### The biaxial strain in the (11-20) plane at which ZnS (P6_3mc) reaches a target minimum direct gap

The aim was to find the biaxial strain in the (11-20) plane that brings the minimum direct gap of ZnS (P6_3mc) to 2.114 eV, within 0.004 eV. The calculations used PBEsol in the unnamed plane-wave code. The calculations are limited to -0.8, 0, +0.8 and +1.6 %.

The starting point was −0.8 %, which gave 2.123 eV.

Starting at the limit of the range, the first run gave too high a value. The remaining settings all lie on one side of it. Of these, 0 % comes next. Its run gives 2.102 eV. No available setting meets the tolerance. The results for −0.8 % and 0 %, two adjacent settings, lie on either side of 2.114 eV. The better of these is −0.8 %, giving 2.123 eV. Interpolating linearly between them, the target would be reached at about −0.46 %.